## Progress on screening crystals of space group P3m1 by minimum direct gap

This search goes through 14 crystals of space group P3m1 looking for a minimum direct gap of 2.67 eV, within 0.10 eV. We run HSE06@PBE in GPAW 26.7.0 on one candidate at a time. For the geometry, we relied on structures relaxed earlier with PBEsol.

For guidance we have the mean atomic mass of all candidates, as follows:

```
candidate    mean atomic mass (u)
Zn4TeSeS2                    66.5
MgHgSe2                      95.7
AlGaAsP                      50.7
BeCdNCl                      42.7
GaInB2N4                     32.8
MgBeO2                       16.3
Mg4SiSnO8                    26.6
Al3Ga5N8                     33.9
Mg3Se2S                      43.8
HgPbSeS                     129.7
Zn4SeS3                      54.6
Mg2Zn3Cd3O8                  44.4
Si4PbC5                      38.0
Sr2SbCl                      83.1
```

In earlier results for crystals of space group P3m1, those with a higher mean atomic mass have tended to show a smaller minimum direct gap, and we use that to choose the next candidate.

1. First up is Mg3Se2S, with a minimum direct gap of 3.61 eV.
2. Too high. Going to a higher mean atomic mass, we tried Zn4TeSeS2 (66.5 u) and got 1.27 eV.
3. A linear estimate from the last two results points to a mean atomic mass near 52.9 u. The nearest remaining candidate is Zn4SeS3 (54.6 u), which gives 2.73 eV.

This crystal meets the target of 2.67 eV, which completes the search.